Which of 15 silver-doped crystals has a substitution energy of 4.2 eV, to within 0.3 eV? Calculations with PET-OMat-S+D3(BJ) in UPET, one candidate at a time, answer this. The table below lists the distance to the site's neighbours for each candidate, taken from earlier calculations.

```
candidate   crystal structure                                                                defect  mean distance to neighbours (Å)
RbNaH2O2                   Pm                                            Ag-doped, cell of 36 atoms                            2.199
CuInS2                  I-42d                                            Ag-doped, cell of 32 atoms                            2.497
ScZnAlO4                  R3m                                            Ag-doped, cell of 28 atoms                            2.195
SrMgSe2                  R-3m  Ag-doped, −1.5% biaxial strain in the (0001) plane, cell of 28 atoms                            2.955
ZnGeO3                    R-3                                            Ag-doped, cell of 40 atoms                            2.162
CdHg4Te5                I-4m2                                            Ag-doped, cell of 30 atoms                            2.749
ZnHgS2                   P3m1                                            Ag-doped, cell of 36 atoms                            2.454
Mg3Zn5O8                   Cm                                            Ag-doped, cell of 32 atoms                            2.237
CdSe              zinc blende                                            Ag-doped, cell of 32 atoms                            2.612
GaN               zinc blende                                            Ag-doped, cell of 32 atoms                            2.172
MgZnGeSnO6                 R3                                            Ag-doped, cell of 40 atoms                            2.280
Zn2In2S5                  R3m                                            Ag-doped, cell of 36 atoms                            2.469
Mg3ZnO4                 Pm-3m                                            Ag-doped, cell of 32 atoms                            2.244
HfTiO4                  F-43m                                            Ag-doped, cell of 24 atoms                            2.018
MgSiN2                 Pna2_1                                            Ag-doped, cell of 32 atoms                            2.263
```

Among silver-doped crystals, a larger distance to the site's neighbours has mostly gone with a lower substitution energy in earlier results. We use this to choose the next candidate.

1. We start with Ag-doped CdSe, which gives 1.5 eV.
2. The value falls short of the target, which points to a smaller distance to the site's neighbours. The next candidate is Ag-doped ZnHgS2, with 2.454 Å, giving 0.6 eV.
3. The result for Ag-doped ZnHgS2 has moved away from the target, against the rule of thumb, so the distance to the site's neighbours is clearly not all that counts. The search continues. Since the value is too low, a crystal with a smaller distance to the site's neighbours comes next. That is Ag-doped ScZnAlO4, at 2.195 Å, and it yields 4.0 eV.

The result meets the target of 4.2 eV, so this is the crystal we wanted.